# Finding the biaxial strain in the (10-10) plane that gives Zr2Hf3O10 (R-3m) a chosen mean nearest-neighbour distance

Using PET-OMat-S in UPET 0.3.1, we look for the biaxial strain in the (10-10) plane that brings the mean nearest-neighbour distance of Zr2Hf3O10 (R-3m) to 2.18 Å, within 0.01 Å. We restrict the search to 0, +1.5, +3 and +4.5 %, since these are the only settings at which a run is possible.

The first run, at +3 %, gives 2.16 Å. Too low. With only one run we lack a direction, so we calculate at +4.5 % and find 2.14 Å.

A linear estimate from the last two runs points to about +1.5 %. We run at +1.5 %, the closest setting we have, and get 2.18 Å. That value lies close enough to the target, 2.18 Å, and we stop after three runs.